Goal: the pressure at which the volume per atom of TiNbSiGe (Pmmm) reaches 15.5 Å³, within 0.1 Å³. Calculations with PET-MAD-S 1.6 in UPET 0.3.1 answer this. Only the settings 0, 2.5, 5 and 10 GPa are available for runs.

We start at 10 GPa and obtain 14.7 Å³. It is known that pressure lowers the volume per atom. With the value too low, the next setting is 5 GPa, and it gives 15.2 Å³.

A linear estimate from the last two runs puts the target near 2.0 GPa. We run at 2.5 GPa, the closest available setting, and get 15.5 Å³. The result meets the target of 15.5 Å³ within tolerance, and the search is complete.